The task is to find, among 9 crystals that contain niobium, one with a formation energy within 0.040 eV/atom of -0.630 eV/atom. Each candidate requires a separate PBEsol calculation in the unnamed plane-wave code. Known mean nearest-neighbour distance of the candidates (earlier calculations):

| candidate | structure | mean nearest-neighbour distance (Å) |
|---|---|---|
| Li2NbSbO6 | R-3 | 1.9695 |
| Nb2CN | Pmmn | 2.1834 |
| LiTaNbAgTe6 | Cm | 2.7782 |
| Nb2V2CN3 | P3m1 | 2.1098 |
| Ti2NbMoSi4 | Pmm2 | 2.6055 |
| CaMg14Nb | P-6m2 | 3.0599 |
| NbMo3 | Fm-3m | 2.7377 |
| Nb6AlIr | Pm-3 | 2.6078 |
| Nb2VN3 | C2/m | 2.1050 |

Earlier results for crystals that contain niobium show that those with a larger mean nearest-neighbour distance mostly have a higher formation energy. This guides the choice of the next candidate.

1. Nb2CN is calculated first. Its formation energy is -0.919 eV/atom.
2. The result falls short of the target. The next candidate has a larger mean nearest-neighbour distance: Nb6AlIr (2.6078 Å), giving -0.336 eV/atom.
3. Too high. Next: Ti2NbMoSi4, with a smaller mean nearest-neighbour distance (2.6055 Å). Result: -0.454 eV/atom.

No untried candidate has a mean nearest-neighbour distance in the interval from 2.1834 Å to 2.6055 Å, which is where the results and the search rule put the wanted crystal. The search therefore stops here, after three runs. Of the crystals computed, Ti2NbMoSi4 came closest, with -0.454 eV/atom.